Zr2NiPtSi4 (Pm): finding the biaxial strain in the (001) plane that gives a chosen in-plane stress

The question here is at which biaxial strain in the (001) plane the in-plane stress of Zr2NiPtSi4 (Pm) reaches -2.2 GPa, within 0.4 GPa. We answer it with PET-OMat-S calculations in UPET. The available settings for this search are -2, -1, +1 and +2 %, so the answer has to be taken from these alone.

The first run, at -2 %, gives -4.4 GPa. With the value too low, the choice of the next setting follows from the fact that more stretching needs more tensile stress. Accordingly, +1 % is tried next, and it yields 2.1 GPa.

Drawing a straight line through the two most recent points gives roughly -1.0 % for the target. The closest setting we can use is -1 %, and it yields -2.3 GPa. This is within the tolerance of the target, so the search ends here.

The runs are gathered below in the order they were performed.

```
strain (%)  in-plane stress (GPa)
-2                           -4.4
1                             2.1
-1                           -2.3
```